### Finding the thickness of a film with (001) faces at which GeO2 (P4_12_12) reaches a set mean nearest-neighbour distance

For GeO2 (P4_12_12), the mean nearest-neighbour distance depends on the thickness of a film with (001) faces. Runs with PBEsol in Quantum ESPRESSO 7.5 find the thickness of a film with (001) faces that gives 1.723 Å, within 0.001 Å. The available settings are 7.2, 9, 10.8 and 12.6 Å. No other setting can be run.

The search starts at 12.6 Å. The result is 1.732 Å.

The first run used a setting at one end of the range. Its value was too high. Only settings on one side remain. The next run uses 10.8 Å. It gives 1.728 Å.

The direction was right. The next run is at 9 Å, further along. Result: 1.723 Å.

This is close enough. The search stops.